## Volume per atom and the pressure of CoO (rock salt)

Calculations with PBE in VASP are used to determine the volume per atom at which CoO (rock salt) has a pressure of −0.2 GPa, within 0.1 GPa. Calculations are available only at 8.281, 8.454, 8.626, 8.629, 8.716, 8.799 and 8.971 Å³, so the question can be answered only for these settings.

For the first run, at 8.626 Å³, the value obtained is 0.1 GPa.

As the result is too high and a smaller volume means a higher pressure, the search moves to 8.629 Å³. That run gives −0.2 GPa. In total two runs were needed, as this result falls within the tolerance.